Among 15 crystals that contain zinc, we look for one with a Young's modulus of 42.42 GPa, to within 5.00 GPa. Calculations use MACE-MPA-0 in MACE 0.3.16, one candidate per run.

For each candidate, the volume per atom from earlier calculations is listed here.

```
candidate	structure	volume per atom (Å³)
Li4ZnIn2Co	R3m	16.058
Eu2ZnAl3	R-3m	21.688
Mg2ZnCdO4	P4/mmm	11.032
MgZn3CdO5	Cm	13.164
ZnCdCu2O4	P4/mmm	10.840
Mg5ZnO6	Cmmm	9.733
ZnNiSeS	Cm	19.721
ZnCdGePbO6	R3	12.324
Zn4Te2SeS	P2/m	20.788
MgZn2Te3	P3m1	31.465
ZnOsO4	P2/c	11.301
Zn3Ni3Sn2	Pmm2	14.925
Hf2ZnPd	P4/mmm	18.201
ZnCuAgSnS4	I-4	21.955
EuZn2AlPt	Imm2	19.724
```

The choice is guided by earlier results for crystals that contain zinc, where a larger volume per atom mostly went along with a lower Young's modulus. First up is Mg5ZnO6, which gives 254.32 GPa. The value is above the target. A larger volume per atom is therefore sought, and MgZn2Te3 (31.465 Å³) is calculated next, giving 45.17 GPa. This is the crystal we were looking for, so the search ends here.